This section searches 10 crystals of space group P2_13 for a Debye temperature of 440.7 K, with a tolerance of 9.0 K. Each candidate is calculated in turn with PET-OMAD-S using UPET.

Earlier calculations give the volume per atom of each candidate, listed in the following table.

```json
[
  {"candidate": "IrSbS", "volume per atom (Å³)": 18.2},
  {"candidate": "SnSO", "volume per atom (Å³)": 15.6},
  {"candidate": "GaPt", "volume per atom (Å³)": 14.7},
  {"candidate": "CoGe", "volume per atom (Å³)": 11.9},
  {"candidate": "NiAsSe", "volume per atom (Å³)": 16.1},
  {"candidate": "IrSbSe", "volume per atom (Å³)": 19.7},
  {"candidate": "PtBiSe", "volume per atom (Å³)": 22.3},
  {"candidate": "FeSi", "volume per atom (Å³)": 10.7},
  {"candidate": "PdBiSe", "volume per atom (Å³)": 22.0},
  {"candidate": "IrSbTe", "volume per atom (Å³)": 22.0}
]
```

For crystals of space group P2_13, earlier results indicate that the volume per atom and the Debye temperature mostly move in opposite directions: a larger volume per atom tends to accompany a smaller value of Debye temperature. The choice of candidates follows this.

For NiAsSe, the first candidate, the calculation gives 363.0 K.

To raise the value, the next candidate is GaPt, with a smaller volume per atom of 14.7 Å³. Its result is 259.6 K.

With GaPt, the result moved away from the target. The volume per atom is therefore not all that counts, and further candidates are needed. To raise the value, the next candidate is FeSi, with a smaller volume per atom of 10.7 Å³. Its result is 664.8 K.

A straight line through the last two results places the target at a volume per atom of about 12.9 Å³. Of the remaining candidates, CoGe comes closest with 11.9 Å³, and it gives 436.7 K.

This crystal matches the target 440.7 K, so the search stops here after four runs.